Which of these 9 crystals that contain lead reaches a band gap of 3.03 eV? A miss of up to 0.10 eV is allowed. We compute the band gap of one candidate after another, using r2SCAN+rVV10 in the unnamed code.

From earlier calculations we have the mean nearest-neighbour distance of all candidates. The table lists them.

| candidate | mean nearest-neighbour distance (Å) |
|---|---|
| InPbAsI2 (P-6m2) | 2.9648 |
| TaNbAl2Pb4O12 (I4/mmm) | 2.0803 |
| ScPb2SbO6 (P4/mmm) | 2.1512 |
| ZnPbSe2 (P-6m2) | 2.5782 |
| ZrTiSnPbO6 (R3m) | 2.0289 |
| ThPtPb (P-62m) | 2.9381 |
| ZrSnPb2O6 (Fm-3m) | 2.2119 |
| SnPb5Se2S4 (Cmmm) | 2.9548 |
| Pb3SO6 (Cmcm) | 1.8768 |

We use a rule from earlier results for crystals that contain lead. A larger mean nearest-neighbour distance usually comes with a smaller band gap. This guides the choice.

The first candidate is InPbAsI2. Its band gap comes out at 0.00 eV. That is too low. So we pick a crystal with a smaller mean nearest-neighbour distance: ZrTiSnPbO6, whose mean nearest-neighbour distance is 2.0289 Å. It gives 2.29 eV. A smaller mean nearest-neighbour distance should bring the value up. So we try Pb3SO6, at 1.8768 Å. The result is 3.08 eV. The search ends here. This crystal is the one.